**Search for a specific Debye temperature among crystals of three elements**

To find a Debye temperature of 480.4 K, within 20.0 K, among 10 crystals of three elements, I ran PET-OMat-S calculations in UPET for one candidate after another.

The mean atomic mass of each candidate is already known and is listed below.

| candidate | mean atomic mass (u) |
|---|---|
| MnNi2Sb (P4_2/mmc) | 73.52 |
| Cs5AgSe3 (P-62m) | 112.15 |
| SrAlGa3 (I-4m2) | 64.75 |
| Cu2AgRh (Pmm2) | 84.47 |
| CrNiP2 (P-3m1) | 43.16 |
| Al3Ni2Rh (P4/mmm) | 50.21 |
| VSi5C6 (P3m1) | 21.95 |
| Zr3HfN4 (P-6m2) | 63.52 |
| LiGaTe2 (R3m) | 82.97 |
| InCu6Sn (Fm-3m) | 76.85 |

Earlier results for crystals of three elements show that those with a higher mean atomic mass mostly have a lower Debye temperature, and this is used to guide the choice of candidates.

1. The calculation for InCu6Sn, the first candidate, gives 259.6 K.
2. Too low, so Al3Ni2Rh was next, as its mean atomic mass of 50.21 u is lower. The result was 490.4 K.

This crystal is accordingly the one that was being looked for, and no further candidates need to be examined.